The task: find which of 8 crystals of space group Fmmm reaches a density of 2.25 g/cm³, within 0.50 g/cm³, calculating one candidate at a time with r2SCAN in VASP. Known values of mean atomic mass for the candidates:

```
candidate,mean atomic mass (u)
Pt6Si2Ge,144
CdSnPb,146
Nb2W3,147
Ta2Ag,157
Nb2Ag,98
WMo2,125
Ca5Mg3C16,19
Ca3Mg5C16,18
```

Earlier results for crystals of space group Fmmm show that those with a higher mean atomic mass mostly have a higher density. This guides the choice.

Calculated first, Ta2Ag gives 14.69 g/cm³.

The value is too high, so Ca5Mg3C16 is tried next for its lower mean atomic mass of 19 u. It gives 2.06 g/cm³.

The search therefore ends here with the crystal sought.